# Biaxial strain in the (10-10) plane as a means of setting the in-plane stress of B13C2 (R-3m)

For B13C2 (R-3m), the biaxial strain in the (10-10) plane is sought that yields an in-plane stress of 2.423 GPa, with a tolerance of 0.500 GPa. Answers are obtained from MACE-MPA-0 calculations carried out with MACE. Calculations could be carried out only at -1.5, -0.75, +0.75 and +1.5 %.

A first calculation is made at −0.75 %, giving −2.629 GPa.

The current value is too low. As more stretching needs more tensile stress, the appropriate next setting is +0.75 %, for which the calculation returned 2.737 GPa.

This falls within the tolerance, and the search is accordingly concluded.

An interpolation between the calculated points places exactly 2.423 GPa at about +0.662 %.